**A target transverse speed of sound among crystals of space group I-4m2**

Target: a transverse speed of sound of 2.2 km/s, with a tolerance of 0.1 km/s. Candidates: 10 crystals of space group I-4m2. Each is calculated in turn with MACE-MPA-0 in MACE. For each candidate, the volume per atom from earlier calculations is listed here.

| candidate | volume per atom (Å³) |
|---|---|
| AlIn2As3 | 27.40 |
| Sc2AsPO8 | 11.52 |
| SrTaNiAs2 | 21.33 |
| AlIn2SbAs2 | 29.30 |
| LaScAs2O8 | 13.84 |
| AlGa2P3 | 20.84 |
| YSc2InN4 | 12.71 |
| MgZn4S5 | 20.78 |
| HfTiSiGeO8 | 10.91 |
| Hf2SiSnO8 | 12.28 |

For crystals of space group I-4m2, earlier results show that the transverse speed of sound is mostly lower where the volume per atom is larger. We let this guide the search.

We start with LaScAs2O8. Its transverse speed of sound comes out as 2.9 km/s.

The last value is too high. A larger volume per atom points to MgZn4S5, at 20.78 Å³, which gives 2.8 km/s.

The value is above the target. A larger volume per atom is therefore sought, and AlIn2As3 (27.40 Å³) is calculated next, giving 2.2 km/s.

That matches the target within the tolerance. This crystal is the one we were looking for.